## Matching a target density within a set of crystals of three elements

Suppose we need a crystal with a density of 9.151 g/cm³, within 0.300 g/cm³, and we have 14 crystals of three elements to choose from. The density is calculated with PBE in VASP, one candidate at a time. The table below gives the mean atomic mass of each candidate, a value we already know before the search begins.

| candidate | structure | mean atomic mass (u) |
|---|---|---|
| Ni2SiGe | P2_1/c | 54.5 |
| CdPbO2 | P4/mmm | 87.9 |
| HfV3N4 | P4/mmm | 48.4 |
| InNi6Sn | P4/mmm | 73.2 |
| Zn2CdS3 | P3m1 | 56.6 |
| Si4SnC5 | P3m1 | 29.1 |
| Ag3SI | R3 | 96.5 |
| ZrSi3O8 | Fmm2 | 25.3 |
| Li2ZnO2 | P2_1/c | 22.3 |
| Cs2PdI6 | I4/mmm | 126.0 |
| Al3CoRh2 | P-3m1 | 57.6 |
| Ga4SbN3 | P-43m | 55.3 |
| K5NaSe3 | P-62m | 50.6 |
| PtIrSi2 | Pmn2_1 | 110.9 |

A helpful pattern comes from earlier results for crystals of three elements: when the mean atomic mass is higher, the density is mostly higher too. We use this to decide where to look. The first candidate is Al3CoRh2, and the calculation gives a density of 7.393 g/cm³. Since the result is too low, the next candidate should have a higher mean atomic mass. InNi6Sn, at 73.2 u, gives 9.294 g/cm³. With this result we have found the crystal we were after, and no further calculations are needed. In total, the search for 9.151 g/cm³ took two runs.